# Selection of crystals of two elements by mean nearest-neighbour distance

This entry searches 8 crystals of two elements for a mean nearest-neighbour distance of 1.96 Å, allowing a deviation of 0.01 Å. Each candidate is calculated separately with PBEsol in SIESTA.

Known in advance for all candidates is the mean atomic mass, as listed here:

| candidate | mean atomic mass (u) |
|---|---|
| GaPb3 (Fm-3m) | 172.83 |
| Al3Ni (R-3m) | 34.91 |
| MgSe (zinc blende) | 51.64 |
| CuAu2 (I4/mmm) | 152.50 |
| RuSe4 (C2/m) | 83.39 |
| Ta2B (I4/mcm) | 124.24 |
| Pt3Rh (Cu3Au type) | 172.04 |
| MgH2 (Pa-3) | 8.77 |

Among crystals of two elements, a higher mean atomic mass has generally gone together with a larger mean nearest-neighbour distance in earlier results, and the search makes use of this.

The first candidate is CuAu2, for which the mean nearest-neighbour distance comes out as 2.67 Å. As the result exceeds the target, the next candidate should have a lower mean atomic mass. MgSe, with 51.64 u, gives 2.59 Å. The value lies above the target. The search therefore turns to MgH2, whose mean atomic mass of 8.77 u is lower, and obtains 1.96 Å. This crystal is the one sought, and the search concludes after three runs.